The aim is to identify the biaxial strain in the (001) plane for which the density of states near the Fermi level of GaCo (CsCl type) equals 0.50 states/eV per atom to within 0.01 states/eV per atom. This is addressed by calculations with SIESTA at the PBEsol level. The settings accessible to the calculations are restricted to -4.5, -3, -1.5 and 0 %.

The first calculation, at -1.5 %, gives 0.58 states/eV per atom. This value is too high. Since a single run does not show in which direction the setting must be changed, a second calculation is performed at 0 %, which gives 0.73 states/eV per atom. The last two runs define a straight line that meets the target near -2.3 %. The closest setting that can be used is -3 %, which gives 0.52 states/eV per atom. The target has not yet been reached in the direction taken, and the search is continued at -4.5 %, where 0.50 states/eV per atom is obtained. This result meets the target within the tolerance. The search was accordingly concluded, four runs having been made in all.